Using PBEsol+DMFT in w2dynamics 1.1.5 on the bands of Quantum ESPRESSO 7.5, calculate the Sommerfeld coefficient of 11 crystals of two elements one by one until one comes to 3.0 mJ/(K²·mol of atoms) within 0.1 mJ/(K²·mol of atoms). Geometries: taken from a prior relaxation with r2SCAN. The calculations assume a paramagnet at 600 K. Quasiparticle mass enhancement for each candidate, from earlier calculations:

| candidate | mass enhancement |
|---|---|
| Nb2Cu3 (I4/mmm) | 1.14 |
| Mn5C2 (C2/c) | 1.62 |
| Nb2C (Pnnm) | 1.07 |
| NiN (zinc blende) | 1.28 |
| Pd3Pt (Cu3Au type) | 1.12 |
| MoB3 (R-3m) | 1.04 |
| WMo3 (Fm-3m) | 1.08 |
| Nb3Mo (Cmcm) | 1.11 |
| VS (I4_1md) | 1.38 |
| NbAl (Cmmm) | 1.10 |
| Fe3As (Pm-3n) | 4.41 |

Guide for the search: among crystals of two elements, the quasiparticle mass enhancement and the Sommerfeld coefficient have mostly risen together in earlier results, a larger quasiparticle mass enhancement going with a larger Sommerfeld coefficient.

Began with Nb2C and got 1.2 mJ/(K²·mol of atoms). The value is too low, so the next pick has a larger quasiparticle mass enhancement. NiN, with 1.28, gives 2.6 mJ/(K²·mol of atoms). Linear estimate from the last two results: target near a quasiparticle mass enhancement of 1.34. Closest remaining candidate is VS (1.38). Result: 3.0 mJ/(K²·mol of atoms). Match found: this is the crystal that was looked for. Search closed.